This section describes a search among 10 crystals of space group I-4m2 for one whose effective electron mass equals 0.224 mₑ, within 0.040 mₑ. Each candidate is calculated individually with PBEsol in VASP. The table below lists the previously calculated band gap for each of the candidates.

| candidate | band gap (eV) |
|---|---|
| MgCd4S5 | 1.3 |
| Al2Ga2InP5 | 1.2 |
| MgScS2I | 2.0 |
| ZrSi2GeO8 | 1.6 |
| ScTaGe2O8 | 3.8 |
| Al3P2N | 0.8 |
| HfSi2GeO8 | 1.6 |
| MgZn2Hg2Te5 | 0.3 |
| ScNbSi2O8 | 3.0 |
| SiGeSn2O8 | 1.6 |

In earlier results for crystals of space group I-4m2, those with a larger band gap have mostly shown a larger effective electron mass. The search makes use of this relation when selecting candidates.

ScTaGe2O8 is taken as the first candidate. The calculated effective electron mass is 1.254 mₑ. Since the result exceeds the target, the next candidate should have a smaller band gap. ZrSi2GeO8, at 1.6 eV, is selected and yields 0.382 mₑ. A linear estimate from the two most recent results puts the target near a band gap of 1.2 eV. The nearest remaining candidate is Al2Ga2InP5 (1.2 eV), which yields 0.291 mₑ. From the last two results, a linear estimate indicates a band gap of approximately 0.9 eV. The next candidate is therefore Al3P2N (0.8 eV), with the result 0.231 mₑ. Al3P2N meets the target with 0.231 mₑ, after four runs.